The volume per atom of AlGaSbAs (P3m1) is to be brought to 27.6 Å³, within 0.1 Å³, by choosing the strain along [1-100] under uniaxial stress. The calculations use VASP with PBE. Calculations can be done at 0, +1.2, +2.4 and +3.6 % and at no other setting.

A first calculation at 0 % yields 27.0 Å³.

It is known that stretching a crystal usually gives it more volume. With the current value too low, the search continues at +2.4 %, which yields 27.4 Å³.

By a linear estimate from the last two runs, the target lies at about +3.6 %. The next run is at +3.6 %, the nearest available setting, and gives 27.6 Å³.

The result lies close enough to 27.6 Å³, so the search stops after three runs.